A target surface energy among films with (10-10) faces

Search among 11 films with (10-10) faces for a surface energy of 2.382 J/m², within 0.100 J/m². Each candidate is calculated separately with PBEsol, using Quantum ESPRESSO.

The table gives the mean nearest-neighbour distance of the candidates, taken from earlier calculations.

```
candidate,crystal structure,film,mean nearest-neighbour distance (Å)
NiRu(10-10),R-3m,5.2 Å,2.468
CaAgP(10-10),P-62m,18.0 Å,2.689
Sn3Se2S(10-10),P-3m1,3.6 Å,2.646
ZnTe(10-10),wurtzite,7.4 Å,2.565
Pb(10-10),hcp,9.0 Å,3.355
Nb2CN(10-10),R-3m,4.5 Å,2.026
AlGa5N6(10-10),P31m,14.3 Å,1.899
BaMoS3(10-10),P6_3/mmc,11.5 Å,2.570
TaCrC2(10-10),R-3m,4.4 Å,1.973
NiTe(10-10),NiAs type,6.9 Å,2.548
V2C(10-10),CdI2 type,7.5 Å,1.974
```

The choice is guided by earlier results for films with (10-10) faces: in these, a larger mean nearest-neighbour distance mostly comes with a lower surface energy.

The search begins with NiRu(10-10), which gives 2.932 J/m². Too high. Next is a crystal with a larger mean nearest-neighbour distance, namely Sn3Se2S(10-10) (2.646 Å), which gives 0.518 J/m². From the last two results, a straight line places the target near a mean nearest-neighbour distance of 2.509 Å. Nearest among those left: NiTe(10-10) (2.548 Å). Result: 0.553 J/m². After three runs, the search stops here. The rule and the results so far place the mean nearest-neighbour distance of the wanted crystal between 2.468 Å and 2.548 Å. No untried candidate has a mean nearest-neighbour distance in that range. The closest value came from NiRu(10-10), with 2.932 J/m².